Among crystals that contain strontium: finding a crystal with a given transverse speed of sound

The task was to find a crystal with a transverse speed of sound of 2.731 km/s, within 0.050 km/s, among 10 crystals that contain strontium. Calculations used SevenNet-l3i5 in SevenNet, one crystal after another. We started from earlier results. The table gives the volume per atom for each candidate.

```
candidate           structure  volume per atom (Å³)
SrTi2PbO6               Fm-3m                 12.38
Sr2LaTaO6                 R-3                 15.59
Sr2CaRu3O9             P4/mmm                 12.47
SrAlP                  P4/nmm                 26.64
BaSrNb2O6               Fm-3m                 14.03
BaSr2Ru3O9               Cmmm                 12.91
SrAlGaGe2O8                P3                 15.42
Ba2SrTi3O9              P-3m1                 12.85
Sr3Nb2SnO9             P4/mmm                 13.83
SrRuSe3      cubic perovskite                 25.58
```

For crystals that contain strontium, earlier data linked volume per atom and transverse speed of sound. A larger volume per atom mostly came with a lower transverse speed of sound. That guided which candidate we tried.

The search began with SrTi2PbO6, which gave 3.776 km/s.

This was too high. We picked Sr2LaTaO6, with a larger volume per atom of 15.59 Å³. The result was 2.714 km/s.

This crystal met the target of 2.731 km/s. The search ended.